### Searching among films that contain potassium for a given surface energy

To find which of 13 films that contain potassium has a surface energy of 0.08 J/m² within 0.02 J/m², candidates are calculated one at a time with PBEsol in GPAW 26.7.0.

The following values of mean nearest-neighbour distance come from earlier calculations on the candidates.

| candidate | crystal structure | film | mean nearest-neighbour distance (Å) |
|---|---|---|---|
| KTlO(010) | C2/m | 3.6 Å | 2.4256 |
| KF(110) | rock salt | 3.8 Å | 2.4579 |
| KCSN(010) | Pbcm | 6.6 Å | 1.6848 |
| KZnP(11-20) | P6_3/mmc | 6.1 Å | 2.5469 |
| KI(001) | rock salt | 7.0 Å | 3.4648 |
| KInS2(110) | I-42d | 10.1 Å | 2.5808 |
| KGa2In2(100) | I4/mmm | 4.6 Å | 2.8132 |
| CsK(110) | P4/mmm | 12.2 Å | 4.7888 |
| KTlCl2(10-10) | P-3m1 | 3.7 Å | 2.9798 |
| K2Be2AsP(11-20) | P-6m2 | 7.6 Å | 2.4067 |
| KZnBi(100) | P4/nmm | 11.8 Å | 2.9886 |
| Rb2K3Cl5(010) | C2/m | 5.3 Å | 3.1554 |
| K4ZnAsP(11-20) | R3m | 11.3 Å | 2.7765 |

Earlier results for films that contain potassium show that those with a larger mean nearest-neighbour distance mostly have a lower surface energy. This guides the choice of the next candidate. The calculation for KZnP(11-20), the first candidate, gives 0.63 J/m². That is too high, so a crystal with a larger mean nearest-neighbour distance comes next: CsK(110), whose mean nearest-neighbour distance is 4.7888 Å. It gives 0.09 J/m². That matches the target of 0.08 J/m², and the search stops with this crystal.